Worked example: the share of Pt replaced by Pd at which PtGe (Pnma) reaches a given lattice parameter b

Worked exercise: using PBE in VASP, determine the share of Pt replaced by Pd for which the lattice parameter b of PtGe (Pnma) equals 3.696 Å to within 0.007 Å. We are restricted to the settings 0, 25, 50, 75 and 100 %, since runs are possible at these and at no others.

The opening run is made at 25 %, and it returns 3.722 Å. The value is above the target. One run alone does not show the direction to move in, so we try 75 % next and obtain 3.661 Å. A straight line through the last two runs reaches the target at about 46 %. The nearest available setting is 50 %, which gives 3.697 Å. This meets the target of 3.696 Å within the tolerance, and the search ends after three runs.